The pressure is sought at which Sr3Hf2O7 (I4/mmm) has a mean nearest-neighbour distance of 2.1736 Å (tolerance 0.0020 Å). Runs are done with PBE in VASP. Only 0, 2.5, 5, 7.5 and 10 GPa are available as settings for the runs.

At 0 GPa, the first calculation yields 2.1997 Å. The result so far is too high, and pressure usually brings the atoms closer together. On that basis the search continues with 5 GPa, which returns 2.1744 Å. The search ends here, since the result is close enough to the target. Total: two runs.